# Finding the biaxial strain in the (111) plane that gives Mg2AgAu (Heusler) the wanted strain normal to the plane

We want the biaxial strain in the (111) plane at which Mg2AgAu (Heusler) has a strain normal to the plane of -1.4 %, within 0.2 %. The calculations for this are done with PET-OMAD-S in UPET 0.3.1. We can only run the calculations at the following settings: -3, -1.5, +1.5 and +3 %. Values in between are not available.

We start at -3 % and get 2.0 %.

The current result is too high. We can use what we know, namely that a crystal that is stretched in a plane usually gets thinner across it, to pick +1.5 % as the next setting. It gives -0.7 %.

If we draw a straight line through the last two results, it hits the target at about +2.7 %. We run the nearest available setting, +3 %, and get -1.4 %.

We have hit the target of -1.4 % closely enough, so no more runs are needed. In total the search took three runs.

The table below lists every run described above, in the order in which it was made.

```json
[
  {"strain (%)": -3, "normal strain (%)": 2.0},
  {"strain (%)": 1.5, "normal strain (%)": -0.7},
  {"strain (%)": 3, "normal strain (%)": -1.4}
]
```